Goal: find, among 12 crystals of space group Imma, a crystal whose volume per atom is 36.7 Å³ give or take 0.5 Å³. Method: PET-OMat-S, code: UPET, one crystal per run.

For every candidate we already know the mean atomic mass. It is listed below.

```
candidate  mean atomic mass (u)
VRu                        76.0
LaCoO3                     49.2
SiGeC                      37.6
InGaZnO4                   44.8
KPbBi                     151.8
HfSnS4                     70.9
CaMgHN                     19.8
ZnSiH6                     12.4
NbW                       138.4
WSnS4                      71.8
FeCo                       57.4
LiNbFeO4                   31.4
```

To pick candidates we lean on earlier results for crystals of space group Imma: those with a higher mean atomic mass mostly have a larger volume per atom.

We begin with FeCo and obtain 11.4 Å³. Too low. The next candidate is KPbBi, with a higher mean atomic mass of 151.8 u, and it gives 37.0 Å³. That meets the target of 36.7 Å³ within the tolerance, and the search stops here.